The biaxial strain in the (001) plane is sought at which ZnGa4CdO8 (F-43m) has a band gap of 2.172 eV, with a tolerance of 0.005 eV. Calculations with PBE+D3(BJ) in SIESTA decide the question. Crystal structures were relaxed beforehand with PBEsol. Calculations are available only at the following settings: -4.5, -3, -1.5 and 0 %.

The first run, at 0 %, gives 2.100 eV.

An extreme setting was used first and gave a value below the target. The search is thus confined to the settings on the opposite side, of which -1.5 % is taken next. It yields 2.138 eV.

The linear estimate based on the last two runs is -2.8 %. At -3 %, the nearest setting available, the result is 2.173 eV.

The result lies within the tolerance, so the search ends here.